For AlN (zinc blende), I searched for the share of Al replaced by Sc that sets its Poisson's ratio to 0.3649, within 0.0020, using PBEsol in the unnamed code. Only the following settings could be computed: 0, 25, 50, 75 and 100 %.

At 25 %, the result is 0.3099. Too low, but a single run does not show which way the value moves. A second run at 50 % gives 0.3454. Drawing a straight line through the last two results, I expect the target near 64 %. I ran the closest available setting, 75 %, and got 0.3588. The direction was right, the distance too short. At 100 %, further on, I get 0.3650. That result lies within the tolerance, so four runs were all it took.

I have gathered all of these runs in the table that follows, listed in the order I ran them.

\begin{tabular}{lr}
\hline
share replaced (\%) & Poisson's ratio \\
\hline
25 & 0.3099 \\
50 & 0.3454 \\
75 & 0.3588 \\
100 & 0.3650 \\
\hline
\end{tabular}